The aim is to find, among 10 films that contain tin, one with an electron affinity of 3.0 eV within 0.1 eV. Candidates are calculated one after the other with PBE+D3(BJ) in GPAW. The geometries were taken from an earlier relaxation with PBEsol.

The table below lists the band gap of each candidate from earlier calculations.

```
candidate,crystal structure,film,band gap (eV)
Mg10Zn3Sn2O15(100),–,"13 Å, Sn at the surface",0.93
Sn2PbO3(010),P2_1/m,7.9 Å,0.98
SnO2(100),rutile,7.2 Å,1.58
Na2CdSnS4(001),I-42m,9.9 Å,0.45
ZnSnBi2(11-20),R3m,4.6 Å,0.38
MgSnO2(010),P2_1/m,3.5 Å,1.71
Mg2Sn(110),antifluorite,4.8 Å,0.53
GeSn(11-20),wurtzite,"4.3 Å, H-capped",2.40
SnC(11-20),wurtzite,"8.9 Å, H-capped",2.34
SnGeSiC(11-20),P3m1,7.4 Å,0.31
```

For films that contain tin, earlier results indicate that the electron affinity is mostly smaller where the band gap is larger. The choice of candidates follows this.

A first calculation for Mg10Zn3Sn2O15(100) gives 4.2 eV. This is too high, so a crystal with a larger band gap is next: SnO2(100), with a band gap of 1.58 eV. It gives 6.2 eV. SnO2(100) does not follow the expected trend: its result moved away from the target. Other factors besides the band gap matter, and further candidates are calculated. Being above the target, this calls for a larger band gap. GeSn(11-20), at 2.40 eV, gives 2.9 eV. This result lies within the tolerance, so this crystal is the one looked for.